Finding a crystal with a set minimum direct gap among crystals of three elements

The question was which of 11 crystals of three elements has a minimum direct gap of 1.63 eV, within 0.20 eV. We calculated the minimum direct gap for one candidate at a time with HSE06@PBE in GPAW 26.7.0. All calculations started from structures that had been relaxed with r2SCAN. The mean atomic mass was already known for every candidate and is listed below.

| candidate | mean atomic mass (u) |
|---|---|
| Ca2ZnN2 (I4/mmm) | 34.71 |
| Cd2SeS (P6_3mc) | 83.96 |
| ZrSeO (half-Heusler) | 62.06 |
| Mg5ZnO6 (P-6m2) | 23.57 |
| TaInO4 (P2/c) | 59.96 |
| Hg2IF (I4mm) | 136.77 |
| ZnGeO3 (R-3) | 37.20 |
| AlGa2N3 (I-4m2) | 34.74 |
| SiGeO4 (P321) | 27.45 |
| SiGe3O8 (C2/m) | 31.16 |
| HfSi3O8 (Fmm2) | 32.56 |

The choice followed earlier results for crystals of three elements, in which a higher mean atomic mass was mostly accompanied by a smaller minimum direct gap.

1. A first calculation for ZnGeO3 gave 4.51 eV.
2. Since the result was too high, we chose Cd2SeS, with a higher mean atomic mass (83.96 u). Its result was 1.53 eV.

The result was within the tolerance, and the search ended with this crystal.